One of 9 crystals of space group Cmmm that contain molybdenum with a formation energy of -0.059 eV/atom, within a tolerance of 0.005 eV/atom, is sought. The candidates are calculated in turn with AM05, using VASP 6.6.1. The mean atomic mass of each candidate is already known and is listed in the table below.

```
candidate,mean atomic mass (u)
Co2WMo,99.41
WMo,139.90
TaMo3,117.20
TiCo2Mo,65.42
TaCo2Mo,98.69
AlCo2Mo,60.20
NbCo2Mo,76.68
TiMo3,83.93
NbMo3,95.19
```

For crystals of space group Cmmm that contain molybdenum, a higher mean atomic mass has mostly been found to go with a higher formation energy in earlier results, and the choice of the next candidate is guided accordingly. The search begins with AlCo2Mo, and its formation energy is found to be -0.174 eV/atom. This result is too low, so a crystal with a higher mean atomic mass is taken next: Co2WMo, with a mean atomic mass of 99.41 u. It gives 0.004 eV/atom. A linear estimate from the last two results puts the target at a mean atomic mass of about 85.53 u. The closest remaining candidate is TiMo3 (83.93 u), for which -0.068 eV/atom is obtained. Since the value falls short of the target, a candidate with a higher mean atomic mass is chosen, namely NbMo3 (95.19 u). The calculation yields -0.061 eV/atom. With this, the crystal that was sought has been found.